### Searching crystals that contain tantalum for a wanted mean nearest-neighbour distance

Using PBE in VASP, we calculate the mean nearest-neighbour distance of 14 crystals that contain tantalum one by one until we find a mean nearest-neighbour distance of 1.992 Å within 0.030 Å. For each candidate we already have the mean atomic mass, which is shown here.

| candidate | mean atomic mass (u) |
|---|---|
| Ti2TaNbCo8 (R3m) | 70 |
| Ta4VWC6 (P3m1) | 86 |
| TaCu (CsCl type) | 122 |
| Ta3As5 (Pmmm) | 115 |
| ZrTaSiC (R3m) | 78 |
| Ta3C2 (R3m) | 113 |
| HfTa (CsCl type) | 180 |
| ZrTa3C4 (Pmmm) | 85 |
| TaInO4 (Cmcm) | 60 |
| Ta2S5 (P2/m) | 75 |
| Ta6O13 (C2/m) | 68 |
| TaRu3O8 (Cmmm) | 51 |
| TaNb3CN3 (R3m) | 64 |
| TiTa4WC6 (P3m1) | 86 |

Previous results for crystals that contain tantalum indicate that the mean nearest-neighbour distance is mostly larger when the mean atomic mass is higher. That helps us choose among the candidates.

Our first candidate, Ta3As5, gives 2.741 Å.

The value exceeds the target, so TaRu3O8, with a lower mean atomic mass of 51 u, comes next and gives 1.975 Å.

This is the crystal that meets the target of 1.992 Å, so the search is complete.